Our target is a density of 4.96 g/cm³ for Al2InN3 (P3m1), with a tolerance of 0.02 g/cm³. The setting we vary is the biaxial strain in the (0001) plane, and each run uses PBEsol in VASP. In this workflow the setting can take the values -4.5, -3, -1.5 and 0 % and nothing in between.

We start at 0 % and obtain 4.84 g/cm³. The next run uses -1.5 %. It was chosen because the value so far is too low and because stretching a crystal usually lowers its density. The result is 4.95 g/cm³. This meets the target within the tolerance, and the search is complete after two runs.